# Matching a wanted effective hole mass within crystals of space group C2

Using VASP with r2SCAN+rVV10, we calculate the effective hole mass of 11 crystals of space group C2 one by one until one comes to 2.305 mₑ, within 0.090 mₑ. Earlier calculations give the band gap of each candidate:

```
candidate   band gap (eV)
Si11C               0.500
Hg3SeS2             1.283
CdGe2SnO7           2.581
Si11Ge              0.726
Sc3Al2InN6          1.709
Si11Sn              0.653
ScInSi2O7           4.277
Si2SnO6             4.027
K2TaNbO6            4.233
Na2TaNbO6           4.321
MgSnP2S6            1.820
```

Candidates are chosen using a trend seen in earlier results for crystals of space group C2. Those with a larger band gap mostly show a larger effective hole mass.

1. First, Si2SnO6: the result is 2.863 mₑ.
2. The result exceeds the target. We move to a smaller band gap and take CdGe2SnO7 (2.581 eV), which yields 2.325 mₑ.

This is within the tolerance, so this crystal is the one sought.